**Screening crystals that contain antimony for a specified minimum direct gap**

Which of 12 crystals that contain antimony has a minimum direct gap of 0.928 eV, to within 0.030 eV? To answer this, the minimum direct gap is calculated with r2SCAN+rVV10 in VASP 6.6.1 for one candidate at a time. The structures used here are those obtained from a previous relaxation with r2SCAN.

The following table lists the candidates together with their known mean atomic mass.

```
candidate    structure  mean atomic mass (u)
K3SbO4           P-43n                    38
AlGaSbP           P3m1                    62
In4B2Sb3As3         C2                    89
NaCdSb          P4/nmm                    86
AlGa2InSb4         R3m                    96
Al3BiSbAs         P3m1                    81
AlIn2Sb2As       I-4m2                    96
GaSb          wurtzite                    96
Al4SbAs2P        P-42m                    51
AlGaIn2Sb4          Cm                   102
Mg6Sb3As          R-3m                    59
Al2SbAs            R3m                    63
```

Earlier results for crystals that contain antimony show that those with a higher mean atomic mass mostly have a smaller minimum direct gap, and this guides the choice of candidates.

1. In4B2Sb3As3 is calculated first and gives 0.273 eV.
2. To raise the result, the search moves to a lower mean atomic mass, selecting Al2SbAs (63 u). The value obtained is 0.863 eV.
3. A straight line through the preceding two results meets the target at a mean atomic mass of approximately 60 u. The candidate closest to this is Mg6Sb3As, with 59 u, and it yields 0.619 eV.
4. The result for Mg6Sb3As has moved away from the target, contrary to the rule of thumb, which indicates that the mean atomic mass is not the only factor involved. The search nonetheless continues. To raise the result, the search moves to a lower mean atomic mass, selecting Al4SbAs2P (51 u). The value obtained is 0.908 eV.

This crystal is therefore the one sought, and the search ends.